Task: among 10 crystals of space group P4/nmm, find one with a maximum atomic spin moment of 2.5 μB, within 0.2 μB. Each candidate is calculated in turn with PBE+U in VASP 6.6.1.

Each candidate has a known volume per atom from earlier calculations. See the table.

| candidate | volume per atom (Å³) |
|---|---|
| NaNi2BiO4 | 15.02 |
| Fe2AgBiO4 | 16.35 |
| GdCu2P2 | 16.10 |
| Co2AgBiO4 | 15.76 |
| GdRh2As2 | 18.15 |
| CsLaMnO4 | 16.36 |
| Na2VSiO5 | 12.17 |
| LaVAgO4 | 14.08 |
| GdPt2SiGe | 18.38 |
| Ca2NiO3F | 12.37 |

Earlier results for crystals of space group P4/nmm help here. In these, the maximum atomic spin moment is mostly larger when the volume per atom is larger.

1. The calculation for CsLaMnO4 comes first. It gives a maximum atomic spin moment of 3.1 μB.
2. The value is too high. A smaller volume per atom should help, so we try Co2AgBiO4 (15.76 Å³). It gives 2.6 μB.

The result meets 2.5 μB. This is the crystal we sought, found after two runs.